Calculations with PBE in the unnamed plane-wave code are used to determine the biaxial strain in the (100) plane at which Zr2PtSnS8 (C2/m) attains a volume per atom of 23.27 Å³, to within 0.04 Å³. Runs are possible at no settings other than -1.2, 0, +1.2 and +2.4 %, so the question can be answered only to within the spacing of this set.

We begin at +1.2 %, where the calculation gives 23.54 Å³. It is known that stretching a crystal usually gives it more volume. With the current value too high, this fixes the side on which the search must continue, and the run with -1.2 % returned 22.95 Å³. Drawing a straight line through the last two points, one expects the target near +0.1 %. The run at 0 %, the nearest setting to this, yields 23.25 Å³. With this value inside the tolerance, the search comes to an end.